**Screening carbon interstitials by defect formation energy**

The task is to find, among 17 carbon interstitials, one whose defect formation energy is 2.6 eV within 0.2 eV. The defect formation energy comes from PET-OMat-S calculations in UPET, run for one candidate at a time. Earlier calculations already provide the maximum shift of a host atom of all candidates:

```
candidate,crystal structure,defect,max. shift of a host atom (Å)
Al4CuPt,R-3m,"C interstitial, cell of 25 atoms",0.59
Al2Cu,antifluorite,"C interstitial, cell of 25 atoms",0.43
C,diamond,"C interstitial, cell of 33 atoms",0.62
ZrN,rock salt,"C interstitial, cell of 33 atoms",1.37
Zr2Al,I4/mcm,"C interstitial, cell of 25 atoms",0.29
TiNb4CN4,C2/m,"C interstitial, cell of 31 atoms",1.26
ZrHf3N4,Imm2,"C interstitial, cell of 41 atoms",1.48
Hf4CN3,I4/mmm,"C interstitial, cell of 33 atoms",1.40
Ni4Si3Ge,Pm,"C interstitial, cell of 33 atoms",0.24
Sc3AuRu2,P4/mmm,"C interstitial, cell of 25 atoms",0.20
Ta5NbN6,Pm,"C interstitial, cell of 25 atoms",2.24
GeSiC2,R3m,"C interstitial, cell of 29 atoms",0.63
HfTa4C5,Immm,"C interstitial, cell of 31 atoms",0.32
Al5Ni2,P6_3/mmc,"C interstitial, cell of 29 atoms",0.12
Al,fcc,"C interstitial, cell of 37 atoms",0.07
Ta2NbC3,I4/mmm,"C interstitial, cell of 31 atoms",0.34
TaWMoN3,R3,"C interstitial, cell of 25 atoms",0.65
```

Earlier results for carbon interstitials show that those with a larger maximum shift of a host atom mostly have a higher defect formation energy. That guides the choice of the next candidate.

1. I started with the C interstitial in Sc3AuRu2 and got a defect formation energy of 0.5 eV.
2. To bring the value up, the next candidate has a larger maximum shift of a host atom: the C interstitial in TaWMoN3 (0.65 Å). The result is 3.8 eV.
3. A straight line through the last two results puts the target at a maximum shift of a host atom of about 0.49 Å. Of the remaining candidates, the C interstitial in Al2Cu comes closest with 0.43 Å, and it gives 2.5 eV.

That matches the target within the tolerance, so the search stops with this crystal.